### Finding the thickness of a hydrogen-capped film with (110) faces that gives SiC (zinc blende) a desired electron affinity

Suppose we need the electron affinity of SiC (zinc blende) to be 3.059 eV, within 0.010 eV. Calculations with PBE in VASP tell us which thickness of a hydrogen-capped film with (110) faces achieves this. Calculations are available only at the following settings: 6.2, 7.8, 9.3 and 10.9 Å.

At 10.9 Å, the first run gives 3.260 eV. Starting at the limit of the range, the first run gave too high a value. The remaining settings all lie on one side of it. Of these, 9.3 Å comes next. Its run gives 3.065 eV. The result lies within the tolerance of the target value, so no further runs are needed.